**Finding the biaxial strain in the (0001) plane that gives NbSe2 (P6_3/mmc) a chosen density**

Here we look for the biaxial strain in the (0001) plane at which the density of NbSe2 (P6_3/mmc) equals 6.85 g/cm³, within 0.01 g/cm³, based on PBE+D3(BJ) calculations in VASP. Runs are available only at the following settings: -1, -0.5, 0, +0.5 and +1 %.

Starting at -0.5 %, the calculation gives 6.79 g/cm³. At this point the value is too low. We know that stretching a crystal usually lowers its density. Following that, the next choice is -1 %, and the result is 6.85 g/cm³. That is within the tolerance of the target, so the search ends after two runs in total.